The task was to find the share of Ti replaced by Zr that brought the density of TiO (P-62m) to 5.2 g/cm³, within 0.1 g/cm³. Each run was a MACE-MPA-0 calculation done in MACE. We restricted ourselves to 0, 16.7, 50, 83.3 and 100 %, because no calculations could be carried out at any other setting.

Our first run was at 50 %. It gave 6.0 g/cm³.

The result was too high. With only one point we could not know which way to go, so a second run at 0 % followed. It gave 5.1 g/cm³. That was close enough, and the search ended here.